The task here is to find the share of Si replaced by Ge at which PdSi (Pnma) has a volume per atom of 15.156 Å³, allowing 0.090 Å³ either way. The calculations use MACE-MPA-0 in MACE. For this question, I am limited to 0, 25, 50, 75 and 100 %.

I start with a run at 75 % and obtain 15.986 Å³. That is too high, and a single run does not tell me which way to go, so I make a second run at 50 %. It gives 15.522 Å³. The linear estimate from the last two runs puts the target at about 30 %. The nearest setting I can use is 25 %, and there I get 15.101 Å³. This result lies within the tolerance of the target value, so no further run is needed.